Which of these 10 films with (11-20) faces has a surface energy of 0.814 J/m², within 0.080 J/m²? The surface energy is calculated with PBEsol in VASP 6.6.1, one candidate at a time. The table below lists the mean nearest-neighbour distance of each candidate, taken from earlier calculations.

```json
[
  {"candidate": "AlIn2Sb3(11-20)", "crystal structure": "P3m1", "film": "9.1 Å", "mean nearest-neighbour distance (Å)": 2.738},
  {"candidate": "GaAlN2(11-20)", "crystal structure": "P3m1", "film": "7.9 Å", "mean nearest-neighbour distance (Å)": 1.861},
  {"candidate": "AlIn4Sb5(11-20)", "crystal structure": "R3m", "film": "6.8 Å", "mean nearest-neighbour distance (Å)": 2.777},
  {"candidate": "Cd5TeS4(11-20)", "crystal structure": "R3m", "film": "4.2 Å", "mean nearest-neighbour distance (Å)": 2.481},
  {"candidate": "CeTiS2(11-20)", "crystal structure": "R-3m", "film": "7.5 Å", "mean nearest-neighbour distance (Å)": 2.466},
  {"candidate": "AlP(11-20)", "crystal structure": "wurtzite", "film": "15.4 Å", "mean nearest-neighbour distance (Å)": 2.344},
  {"candidate": "ZrVWC2(11-20)", "crystal structure": "R3m", "film": "9.3 Å", "mean nearest-neighbour distance (Å)": 2.057},
  {"candidate": "Al2PN(11-20)", "crystal structure": "R3m", "film": "3.4 Å", "mean nearest-neighbour distance (Å)": 1.927},
  {"candidate": "Mg3TeSeS(11-20)", "crystal structure": "P3m1", "film": "4.2 Å", "mean nearest-neighbour distance (Å)": 2.472},
  {"candidate": "Al2GaN3(11-20)", "crystal structure": "P3m1", "film": "7.8 Å", "mean nearest-neighbour distance (Å)": 1.852}
]
```

Earlier results for films with (11-20) faces show that those with a larger mean nearest-neighbour distance mostly have a lower surface energy, which helps guide the choice.

First up is Al2PN(11-20), with a result of 0.526 J/m². The value falls short, so the search turns to Al2GaN3(11-20), whose mean nearest-neighbour distance is smaller at 1.852 Å. Its result is 2.270 J/m². A straight line through the last two results puts the target at a mean nearest-neighbour distance of about 1.915 Å. Of the candidates left, GaAlN2(11-20) comes nearest, at 1.861 Å, and gives 2.138 J/m². After three runs, the search ends without a match. The results so far and the rule that guided the search point to a mean nearest-neighbour distance between 1.861 Å and 1.927 Å, but none of the untried candidates falls in that range. The closest result was that of Al2PN(11-20), at 0.526 J/m².